**Searching crystals that contain gold for a given density**

This part of the data set asks which of 10 crystals that contain gold has a density of 14.703 g/cm³, within 0.300 g/cm³. The density is calculated for one candidate at a time with PBEsol in VASP.

For every candidate, the mean atomic mass is already known. It is given in the following table.

\begin{tabular}{lrr}
\hline
candidate & structure & mean atomic mass (u) \\
\hline
Ga4AgAu & Pmn2\_1 & 97 \\
CoCu2Au3Sn6 & P-3m1 & 124 \\
Ca2AuSb & Heusler & 100 \\
HfZnAu2 & Heusler & 159 \\
AuHg & NiAs type & 199 \\
V3Au & Pm-3n & 87 \\
LuAuSn & P6\_3mc & 164 \\
InAu4Sb & F-43m & 171 \\
AuPd5Sn2 & Amm2 & 121 \\
Al4AuPt & Cccm & 83 \\
\hline
\end{tabular}

Among crystals that contain gold, earlier results suggest that a higher mean atomic mass mostly goes with a higher density. The search uses this to choose the next candidate.

Ga4AgAu is calculated first, with a result of 9.230 g/cm³.

The last result is too low, so a crystal with a higher mean atomic mass is next: InAu4Sb, whose mean atomic mass is 171 u. It gives 14.212 g/cm³.

That is below the target. The next candidate therefore has a higher mean atomic mass: AuHg, at 199 u, which gives 14.824 g/cm³.

This crystal fits the search, and no further candidates are needed.